Which of the crystals of space group R-3m has the c-axis Drude plasma energy we need

Out of 13 crystals of space group R-3m, we want the one with a c-axis Drude plasma energy of 2.685 eV within 0.300 eV. The c-axis Drude plasma energy comes from PBEsol calculations in GPAW, done candidate by candidate. The table below lists the Fermi velocity of each candidate, taken from earlier calculations.

| candidate | mean Fermi velocity (×10⁵ m/s) |
|---|---|
| Ti2C | 2.954 |
| MgIn | 12.013 |
| Sc2C | 1.879 |
| Hf2C | 3.880 |
| Y2C | 2.271 |
| CaGe2 | 4.578 |
| Hf2BC | 5.950 |
| TiNbGe2 | 3.474 |
| TiNbC2 | 6.216 |
| HfNbC2 | 6.484 |
| PtIr | 4.884 |
| InHg | 12.840 |
| Zr2C | 3.960 |

For crystals of space group R-3m, earlier results show a c-axis Drude plasma energy that is mostly higher where the Fermi velocity is higher. We let this guide which candidate to try.

1. We start with Hf2C, which gives 3.727 eV.
2. Above target, so we go to Y2C, whose Fermi velocity is lower at 2.271 ×10⁵ m/s. Result: 1.776 eV.
3. Drawing a straight line through the last two points, we expect the target near a Fermi velocity of 3.021 ×10⁵ m/s. So we take Ti2C (2.954 ×10⁵ m/s) and get 2.971 eV.

This is close enough to the target of 2.685 eV, and the search ends with this crystal after three runs.